## Screening of crystals of space group R3m for a prescribed band gap

Among 10 crystals of space group R3m, one with a band gap of 1.1 eV within 0.2 eV is searched for. Each candidate is calculated in turn with sX-LDA using VASP 6.6.1. Relaxation of the crystal structures had been carried out with r2SCAN in advance.

The mean atomic mass, already known for each candidate, is listed below.

<table>
<tr><th>candidate</th><th>mean atomic mass (u)</th></tr>
<tr><td>AlGa2In2As5</td><td>77.07</td></tr>
<tr><td>AlN</td><td>20.49</td></tr>
<tr><td>HgS</td><td>116.33</td></tr>
<tr><td>CdO</td><td>64.20</td></tr>
<tr><td>AlGa2In2P5</td><td>55.09</td></tr>
<tr><td>CaZrPI</td><td>72.29</td></tr>
<tr><td>GaAlP2</td><td>39.66</td></tr>
<tr><td>AlGa2In2Sb5</td><td>100.49</td></tr>
<tr><td>CuInS2</td><td>60.62</td></tr>
<tr><td>VGa3O7</td><td>33.83</td></tr>
</table>

Earlier results for crystals of space group R3m show that those with a higher mean atomic mass mostly have a smaller band gap. This is used to guide the choice of candidates. A band gap of 1.9 eV is obtained for GaAlP2, the first candidate. The result is too high. AlGa2In2P5, whose mean atomic mass is higher at 55.09 u, follows and gives 1.3 eV. This matches 1.1 eV within the tolerance, so the search is concluded with this crystal.